Finding the biaxial strain in the (001) plane that gives Pb3Te2S (I4/mmm) a chosen density

We want to find the biaxial strain in the (001) plane at which the density of Pb3Te2S (I4/mmm) comes to 7.57 g/cm³, to within 0.02 g/cm³, and use PBE calculations in VASP 6.6.1 for this purpose. It is worth keeping in mind that the runs are limited to a fixed set of settings, namely -1.6, -0.8, 0, +0.8 and +1.6 %.

A first calculation at 0 % yields 7.67 g/cm³.

As stretching a crystal usually lowers its density, and the present value is too high, the search moves towards +0.8 %. With this setting we obtain 7.56 g/cm³.

This result is close enough to the target of 7.57 g/cm³, and the search stops after two runs.

By interpolation between the runs, exactly 7.57 g/cm³ corresponds to about +0.727 %.